# Target effective hole mass in crystals that contain nitrogen

The task is to find, among 10 crystals that contain nitrogen, one with an effective hole mass of 1.69 mₑ, within 0.05 mₑ. Candidates are calculated one by one with LAK in VASP 6.6.1. The table lists the minimum direct gap of each candidate from earlier calculations.

```
candidate          minimum direct gap (eV)
Sc2InB2N5 (R-3m)                     1.504
Y3Al2InN6 (P31m)                     1.870
GaBPN (P3m1)                         1.026
KTeCN (Pbcm)                         3.296
Al2BN3 (P3m1)                        5.248
Sc2Ga2InN5 (R-3m)                    2.787
YAl2GaN4 (Cm)                        3.405
LaTiNO2 (Pmma)                       1.290
AlBN2 (P3m1)                         5.928
YSc2Al2N5 (R3m)                      1.917
```

The choice is guided by earlier results. For crystals that contain nitrogen, a larger minimum direct gap mostly means a larger effective hole mass.

KTeCN is calculated first and gives 1.47 mₑ.

The value falls short. A larger minimum direct gap should help, so YAl2GaN4 (3.405 eV) is next. It gives 1.71 mₑ.

This crystal is the one we were looking for. The search ends after two runs.